A search over the shear strain between [001] and [110] for a wanted mean nearest-neighbour distance of BAs (zinc blende)

Target: a mean nearest-neighbour distance of 2.066 Å for BAs (zinc blende), within 0.001 Å, reached by adjusting the shear strain between [001] and [110]. Method: PET-OMat-S, in UPET. Within this protocol, a run can be made at each of 0, +1.12, +2.25 and +3.38 %, and at no setting outside this list.

The first run, at 0 %, gives 2.086 Å. The value obtained at the extreme setting used first is too high. This leaves only the settings on one side to be examined, beginning with +1.12 %, for which the calculation gives 2.079 Å.

A straight line through the last two runs reaches the target at about +3.2 %. The nearest available setting is +3.38 %, which gives 2.066 Å. That is within the tolerance, and no further run is needed.

All runs of this procedure are summarised in the following table, in chronological order.

\begin{tabular}{lr}
\hline
strain (\%) & mean nearest-neighbour distance (Å) \\
\hline
0 & 2.086 \\
1.12 & 2.079 \\
3.38 & 2.066 \\
\hline
\end{tabular}